A density of 4.7 g/cm³, to within 0.1 g/cm³, is sought among 12 crystals that contain phosphorus. One candidate at a time is calculated with r2SCAN in the unnamed plane-wave code. The following table gives the mean atomic mass, already known, for every candidate.

| candidate | structure | mean atomic mass (u) |
|---|---|---|
| Ga2BP3 | Cmc2_1 | 40.5 |
| LiFeP | P4/nmm | 31.3 |
| NaHgP | P6_3mc | 84.9 |
| NbNi4P2 | P4_2/mnm | 55.7 |
| Ga2PN | P-4m2 | 46.1 |
| Ga6Sb3As2P | P3m1 | 80.4 |
| GaIn3As2P2 | Pm | 78.2 |
| Ga6Sb2AsP3 | P3m1 | 69.1 |
| AlIn5As2P4 | Cm | 72.9 |
| Al2In2SbP3 | Amm2 | 62.3 |
| Al3In3Sb2AsP3 | Aem2 | 69.7 |
| Al2In2As3P | Pmm2 | 67.4 |

The choice is guided by earlier results for crystals that contain phosphorus, in which the density is mostly higher where the mean atomic mass is higher.

The first crystal calculated is Al3In3Sb2AsP3, with a density of 4.5 g/cm³. The value falls short of the target. Next, AlIn5As2P4 is chosen for its higher mean atomic mass (72.9 u), and 4.7 g/cm³ is obtained. The crystal looked for is thus identified, its result matching the target of 4.7 g/cm³.